## AlAgTe2 (I-42d): finding the biaxial strain in the (110) plane that gives a wanted mean nearest-neighbour distance

The question is which biaxial strain in the (110) plane gives AlAgTe2 (I-42d) a mean nearest-neighbour distance of 2.6698 Å, within 0.0010 Å. It was answered by calculations with PBEsol in the unnamed plane-wave code. Bear in mind that we can only look at -1.6, -0.8, 0, +0.8 and +1.6 %, since those are the settings for which runs can be done here.

The search begins at 0 %, which gives 2.6603 Å. The value so far is too low. Since stretching a crystal usually moves its atoms apart, the next setting to try is +0.8 %, which gives 2.6649 Å. From the last two runs, a linear estimate places the target at about +1.65 %. At +1.6 %, the closest available setting, the result is 2.6696 Å. This is within the tolerance of the target, so the search stops here after three runs.